For GdNi5 (P6/mmm), we look for the strain along [11-20] under uniaxial stress that gives a uniaxial stress of 2.210 GPa within 0.500 GPa. Each run is a calculation with MACE-MPA-0 in MACE. Calculations can be carried out only at the following settings: -3, -1.5, +1.5 and +3 %.

The run at -3 % serves as a starting point and gives -5.570 GPa. The value obtained so far is too low. Since more stretching needs more tensile stress, the next run uses -1.5 %, which gives -2.711 GPa. From the last two runs, a linear estimate gives about +1.1 %. The next run is made at +1.5 %, the setting closest to it, with the result 2.533 GPa. This result lies within the tolerance of the target, and the search ends here.